## Search for a given band gap among crystals that contain antimony

Calculations with r2SCAN0 in VASP, done one candidate at a time, are used to find which of 9 crystals that contain antimony has a band gap of 2.569 eV within 0.070 eV. The crystal structures had been relaxed with PBEsol before these calculations.

The mean atomic mass of each candidate is already known:

| candidate | structure | mean atomic mass (u) |
|---|---|---|
| B6Sb2AsP3 | Pm | 39.69 |
| Al4Sb3P | Amm2 | 63.02 |
| Al6Sb2AsP3 | Pm | 47.77 |
| GaInSbAs | P2 | 95.31 |
| Mg3Sb2 | P-3m1 | 63.29 |
| Si3Sb4O12 | I-43d | 40.17 |
| SrHfSb2Te2 | P4mm | 127.47 |
| B3SbAsP | P3m1 | 43.35 |
| ScPdSb | half-Heusler | 91.05 |

For crystals that contain antimony, earlier results show that the band gap is mostly smaller where the mean atomic mass is higher. This rule guides which candidate comes next.

The search opens with Si3Sb4O12, whose band gap comes out as 6.324 eV. With the result too high, GaInSbAs is chosen for its higher mean atomic mass of 95.31 u. It returns 0.925 eV. Since the result falls short of the target, Mg3Sb2 follows, its mean atomic mass being lower at 63.29 u. The result is 1.530 eV. The value is below the target. A candidate with a lower mean atomic mass, B3SbAsP at 43.35 u, gives 1.875 eV. For a target of 2.569 eV, the results and the search rule narrow the mean atomic mass to the range from 40.17 u to 43.35 u. No remaining candidate lies in that range. The nearest value found belongs to B3SbAsP: 1.875 eV.